For MgGa2O4 (Imma), find the strain along [010] under uniaxial stress that gives a volume per atom of 10.42 Å³, within 0.01 Å³. Method MACE-MPA-0, program MACE 0.3.16. Settings other than -2.4, -1.6, -0.8 and 0 % cannot be run.

The first setting, -2.4 %, gives 10.38 Å³.

Because stretching a crystal usually gives it more volume and the current value is too low, -1.6 % is tried next. It gives 10.42 Å³.

-1.6 % meets the target: 10.42 Å³, against 10.42 Å³, after two runs.